The question addressed here is which pressure gives CuAu (P4/mmm) an elastic constant C33 of 197.5 GPa, with a tolerance of 3.0 GPa. The answer is obtained from PBEsol calculations in VASP. The set of admissible settings is restricted to 0, 3, 6, 9 and 12 GPa.

The search begins at 0 GPa, where the result is 180.1 GPa. With the first run placed at the limit of the range and its value below the target, the choice of direction is fixed. The workflow proceeds to 3 GPa, for which the result is 195.7 GPa. This value agrees with the target of 197.5 GPa within the tolerance, so no further run is required.